The elastic constant C12 is to be 34.75 GPa, within 4.00 GPa, for one of 15 crystals of space group P4/nmm. Candidates are calculated singly with PET-OMat-S, using UPET.

Earlier calculations give the volume per atom of each candidate, listed below.

| candidate | volume per atom (Å³) |
|---|---|
| ThPb2 | 31.50 |
| MgAgSb | 22.83 |
| CsLiCl2 | 29.53 |
| NaSrP | 33.26 |
| ZrInCuBi | 21.29 |
| NbSiP | 15.34 |
| GdNiSi | 18.09 |
| TiVSi | 14.47 |
| CoAg2Sn | 16.96 |
| LaAgSb2 | 26.82 |
| LiScC2 | 10.79 |
| CaMnZn | 21.55 |
| ZrAg | 20.27 |
| EuPd2Ge2 | 19.65 |
| YTiSn | 24.23 |

Earlier results for crystals of space group P4/nmm show that those with a larger volume per atom mostly have a lower elastic constant C12. This guides the choice. Starting with NbSiP, the calculated elastic constant C12 is 114.36 GPa. Since the value exceeds the target, we choose a larger volume per atom: CsLiCl2 (29.53 Å³), which gives 24.35 GPa. From the last two results, a straight line places the target at about 27.89 Å³ in volume per atom. We take LaAgSb2 (26.82 Å³) and obtain 44.96 GPa. Conclusion: the search, which took three runs, did not turn up a suitable crystal. By the guiding rule and the values obtained, the volume per atom ought to lie between 26.82 Å³ and 29.53 Å³. No untried candidate is in that range. The result nearest to it came from LaAgSb2, at 44.96 GPa.